Among 16 crystals that contain germanium, we look for one with a maximum zone-centre phonon frequency without LO shift of 866.8 cm⁻¹, to within 30.0 cm⁻¹. Candidates are calculated one after another with SevenNet-0 in SevenNet.

Earlier calculations give the mean nearest-neighbour distance for each candidate, as listed below.

```
candidate   structure  mean nearest-neighbour distance (Å)
ScAgGe2O6         R-3                                 2.01
PdPtSiGe           Pm                                 2.49
Si4Ge3Sn3        Imm2                                 2.49
SiGeSn2          P3m1                                 2.54
Mn6GeSnC2      P4/mmm                                 2.06
Zr3GeO8          R-3m                                 2.13
Zr4Cu4HgGe       Cmmm                                 2.63
VW3Si7Ge         Imm2                                 2.58
Ge3Sn           P-4m2                                 2.58
HfSi2GeO8          Cm                                 1.79
Si6GeSn         P-42m                                 2.40
VMo3Si4Ge4       Imm2                                 2.63
ZrTiGe2O6        Pmm2                                 1.96
TiGe2SnO6      P4/mmm                                 2.10
W3MoSi7Ge        I4mm                                 2.62
Co4NiGe         P-6m2                                 2.33
```

For crystals that contain germanium, earlier results indicate that the maximum zone-centre phonon frequency without LO shift is mostly lower where the mean nearest-neighbour distance is larger. The choice of candidates follows this trend.

The search begins with HfSi2GeO8, which gives 935.3 cm⁻¹. Since the value exceeds the target, we move to a larger mean nearest-neighbour distance and take ZrTiGe2O6, whose mean nearest-neighbour distance is 1.96 Å. The result is 884.5 cm⁻¹. This crystal meets the target 866.8 cm⁻¹ within the tolerance, so it is the one sought. The search ends after two runs.